# Pressure required for a given density in ZrHfNbVO8 (I-4)

At which pressure does the density of ZrHfNbVO8 (I-4) reach 7.04 g/cm³, within 0.01 g/cm³? This is determined by calculations with r2SCAN in the unnamed code. Runs are possible only at the following settings: 0, 1.5, 3, 4.5 and 6 GPa.

Starting at 0 GPa, a value of 6.94 g/cm³ is found.

Because pressure raises the density, and the value obtained so far is too low, the search was moved to 3 GPa. This run gave 7.05 g/cm³. This meets the target of 7.04 g/cm³ within the tolerance. No further runs were made.